# What biaxial strain in the (0001) plane gives HgCdSe2 (P3m1) the strain normal to the plane we are after

The aim was a strain normal to the plane of -0.8 % for HgCdSe2 (P3m1), within 0.1 %, by adjusting the biaxial strain in the (0001) plane. All runs were PBE calculations in Quantum ESPRESSO. The set-up only allows runs at -1, -0.5, +0.5 and +1 %, so I can't check any intermediate values.

I started at -1 %, which gave 0.8 %. So far the value had come out too high. As a crystal that is stretched in a plane usually gets thinner across it, the sensible next step was -0.5 %, and that run gave 0.4 %.

A linear estimate from the last two points puts the target at roughly +1.00 %, so the next run was at +1 %, the closest available setting, giving -0.8 %. That falls within the tolerance, so no further runs were needed.